### Screening crystals of space group P3m1 for a specified minimum direct gap

It was to be found which of 9 crystals of space group P3m1 reaches a minimum direct gap of 0.42 eV, within 0.06 eV. For this, the candidates were calculated one at a time with B3LYP, using VASP. The crystal structures had been relaxed with PBEsol before these calculations were made.

The candidates are listed below together with their mean atomic mass, known from before.

```json
[
  {"candidate": "AlIn3N4", "mean atomic mass (u)": 53},
  {"candidate": "AlIn2N3", "mean atomic mass (u)": 50},
  {"candidate": "AlIn2As3", "mean atomic mass (u)": 80},
  {"candidate": "Zn2SeS", "mean atomic mass (u)": 60},
  {"candidate": "ZrSiC2", "mean atomic mass (u)": 36},
  {"candidate": "ZnHg2Te3", "mean atomic mass (u)": 142},
  {"candidate": "AlIn3P4", "mean atomic mass (u)": 62},
  {"candidate": "MgGeN2", "mean atomic mass (u)": 31},
  {"candidate": "CdHg2Te3", "mean atomic mass (u)": 149}
]
```

For crystals of space group P3m1, a higher mean atomic mass has been found in earlier results to go mostly with a smaller minimum direct gap. The choice was guided by this. For Zn2SeS, the first candidate, the minimum direct gap came out as 3.05 eV. To bring the result down, CdHg2Te3 was taken next, as its mean atomic mass of 149 u is higher. It gave 0.41 eV. With this value the target of 0.42 eV is reached within the tolerance, and this crystal was taken as the answer after two runs.